### Screening of crystals of space group Pmm2 that contain sulfur for a chosen value of the maximum zone-centre phonon frequency without LO shift

Using MACE at the MACE-MPA-0 level, I search 10 crystals of space group Pmm2 that contain sulfur for a maximum zone-centre phonon frequency without LO shift of 375 cm⁻¹, with a tolerance of 8 cm⁻¹, calculating one candidate at a time.

For each candidate, earlier calculations provide the mean nearest-neighbour distance, which I list below.

```json
[
  {"candidate": "CsAlSO", "mean nearest-neighbour distance (Å)": 2.24},
  {"candidate": "Hg2Sn2TeSeS2", "mean nearest-neighbour distance (Å)": 2.80},
  {"candidate": "CsGaSO", "mean nearest-neighbour distance (Å)": 2.29},
  {"candidate": "CsInSO", "mean nearest-neighbour distance (Å)": 2.43},
  {"candidate": "ZnPbSeS", "mean nearest-neighbour distance (Å)": 2.55},
  {"candidate": "ZrMoS2", "mean nearest-neighbour distance (Å)": 2.53},
  {"candidate": "LiNbSO", "mean nearest-neighbour distance (Å)": 2.11},
  {"candidate": "CsScSO", "mean nearest-neighbour distance (Å)": 2.39},
  {"candidate": "Zn4Te2SeS", "mean nearest-neighbour distance (Å)": 2.49},
  {"candidate": "Nb2S5", "mean nearest-neighbour distance (Å)": 2.34}
]
```

Earlier results for crystals of space group Pmm2 that contain sulfur show that those with a larger mean nearest-neighbour distance mostly have a lower maximum zone-centre phonon frequency without LO shift. I use this trend to guide the choice of the next candidate.

I begin with CsGaSO and find a maximum zone-centre phonon frequency without LO shift of 398 cm⁻¹.

The value lies above the target, so I select Nb2S5, with a larger mean nearest-neighbour distance of 2.34 Å. I find 370 cm⁻¹.

This crystal is the one sought, as its value is close enough to 375 cm⁻¹ to meet the tolerance.